# Screening crystals of three elements for a chosen density

Out of 14 crystals of three elements, we want the one with a density of 16.167 g/cm³, within 0.400 g/cm³. Candidates are calculated in turn with PBEsol, using VASP. Here is the mean atomic mass of every candidate, which we know beforehand.

```
candidate  structure  mean atomic mass (u)
WMoN            Imma                 97.93
TiAl2Ni       Pmn2_1                 40.13
TiWSi           P3m1                 86.60
TiTaAl4         Imma                 56.12
LaNbSe4       I4_1/a                 91.28
V3Pt2Re3       P-6m2                137.70
CoPdSn4       P4/mmm                106.70
ZrTiO4          Pmma                 33.85
AlIn5Sb6       P-4m2                110.97
MgCd3Se4       P-43m                 84.68
Al4PN3          Amm2                 22.62
KCuAs       P6_3/mmc                 59.19
Lu3InP         Pm-3m                134.14
Sr3SnTe4       Pm-3m                111.50
```

We can use what is known for crystals of three elements. In earlier results, those with a higher mean atomic mass mostly had a higher density, so that is how we pick. Starting with WMoN, we get 13.579 g/cm³. Since that is too low, we choose Sr3SnTe4, with a higher mean atomic mass of 111.50 u, and obtain 5.268 g/cm³. Sr3SnTe4 went the wrong way despite its mean atomic mass. So mean atomic mass alone does not decide it, and the search goes on. Since that is too low, we choose V3Pt2Re3, with a higher mean atomic mass of 137.70 u, and obtain 16.228 g/cm³. That is close enough to 16.167 g/cm³. This crystal is the answer, and the search took three runs.